Matching a required electron affinity within a set of films that contain oxygen

Calculations with SCAN in VASP were run one candidate at a time to find which of 14 films that contain oxygen gives an electron affinity of 4.535 eV within 0.200 eV. Structural relaxation had been done separately, with r2SCAN. The band gap of each candidate was already known from earlier calculations and is listed below.

```
candidate,crystal structure,film,band gap (eV)
TaAlO4(001),P2/c,4.9 Å,3.12
Li2SO4(100),P2_1/c,8.1 Å,6.64
ZnCdO2(11-20),R3m,6.9 Å,1.12
MgZnO2(11-20),P3m1,9.8 Å,2.53
ScInO3(0001),R-3,19.1 Å,3.43
K2HBrO(100),P2_1/m,6.3 Å,3.94
Ta2O5(010),Cmmm,19.7 Å,1.32
Sr2TaGaO6(100),I4/m,11.1 Å,3.69
Al2O3(11-20),R3m,4.5 Å,3.53
BaTeO3(001),P2_1/m,6.8 Å,4.06
Cs2O(11-20),R-3m,8.2 Å,1.01
ZrSiGe2O8(010),Cmmm,9.6 Å,2.37
NaHO(010),P2_1/m,5.1 Å,3.04
AgReO4(001),I4_1/a,5.7 Å,2.20
```

Among films that contain oxygen, earlier data showed band gap and electron affinity mostly moving in opposite directions: a larger band gap usually meant a smaller electron affinity. Candidates were picked accordingly.

A first calculation for BaTeO3(001) returned 1.271 eV. With the result too low, the search moved to a smaller band gap: ZnCdO2(11-20) (1.12 eV), which gave 4.746 eV. The last two results, joined by a straight line, indicated a band gap of roughly 1.30 eV. The next candidate was Ta2O5(010) (1.32 eV), giving 4.585 eV. This crystal satisfied the criterion, and the search was closed.